At which share of C replaced by B does the distance to the site's neighbours of Si3Ge2C (Cm) reach 2.0294 Å, within 0.0009 Å? We answer this with MACE-MPA-0 calculations in MACE. We can run the calculation only at 0, 8.33, 16.67 and 25 %.

The first run, at 8.33 %, gives 2.0278 Å.

The result lies below the target. Since a single run does not show the direction, we try 16.67 % next and obtain 2.0324 Å.

Both 8.33 % and 16.67 %, two adjacent settings, miss the tolerance, although their results enclose the target 2.0294 Å. The best available choice is 8.33 %, with 2.0278 Å. Linear interpolation between the two results gives about 11.2 % as the point where the target lies.